Goal: among 14 crystals of four elements, one with a band gap of 3.094 eV, within 0.100 eV. Candidates run one by one with TASK in GPAW 26.7.0. Before these runs, each structure was relaxed with PBEsol.

Mean atomic mass is known for all candidates and listed here:

| candidate | structure | mean atomic mass (u) |
|---|---|---|
| Ca2TiSnO6 | I4/m | 34.27 |
| Mg2Cd2TeSe3 | P3m1 | 79.74 |
| NaLi2CuO2 | I4mm | 22.07 |
| Ba3CdSn4O12 | Pmm2 | 59.56 |
| Mg2ZnHgTe4 | Cm | 103.12 |
| BeCd2SeS2 | Imm2 | 62.82 |
| Zn2GeSnO6 | R3 | 41.81 |
| HfPbSO2 | P4/mmm | 89.95 |
| KLiZnTe2 | I-4m2 | 73.32 |
| CdSnSeS | R3m | 85.54 |
| Al2Ag2SO3 | C2 | 43.72 |
| ScBiTeO2 | I4mm | 82.71 |
| Ge2Bi2Te3Se2 | Cm | 122.66 |
| BaSrTi2O6 | Fm-3m | 41.67 |

The choice is guided by earlier results for crystals of four elements: where the mean atomic mass is higher, the band gap is mostly smaller.

Mg2ZnHgTe4 first: 1.895 eV. That is too low, so the next candidate has a lower mean atomic mass: BeCd2SeS2, with 62.82 u. It gives 3.101 eV. That meets the target. The search ends with this crystal after two runs.